My target is a lattice parameter c of 4.426 Å for SnSe (Pnma), with a tolerance of 0.002 Å. I vary the share of Sn replaced by Ge and calculate each setting with rev-vdW-DF2 in Quantum ESPRESSO. I have set up calculations at 0, 25, 62.5 and 87.5 % only. Settings between these values are not possible.

My first calculation was at 25 %. The result is 4.422 Å. The value is below the target, and with a single point I cannot tell which way to move. I tried 87.5 % next and got 4.386 Å. The last step went the wrong way, so I went to 0 % on the other side. It gives 4.432 Å. The results for 0 % and 25 %, two neighbouring settings, bracket the target of 4.426 Å, but both are outside the tolerance, so the search ends without a match. My closest result is 4.422 Å, for 25 %. A straight line between the two results meets the target at about 15 %.

The following table gathers the runs discussed above, listed in the sequence in which I performed them.

| share replaced (%) | c (Å) |
|---|---|
| 25 | 4.422 |
| 87.5 | 4.386 |
| 0 | 4.432 |